### Adjusting biaxial strain in the (0001) plane to reach a chosen in-plane stress in In2Au3 (P-3m1)

Goal: an in-plane stress of 1.561 GPa (tolerance 0.300 GPa) for In2Au3 (P-3m1), by adjusting the biaxial strain in the (0001) plane. Method: PET-MAD-S 1.6 in UPET. The available settings are limited to -2.4, -1.2, +1.2 and +2.4 %, and I have no runs at any other value.

I started at -2.4 % and obtained -2.704 GPa.

The value so far is too low. Since more stretching needs more tensile stress, I moved to +1.2 %, which gave 1.421 GPa.

The result lies within the tolerance of the target, so no further runs are needed.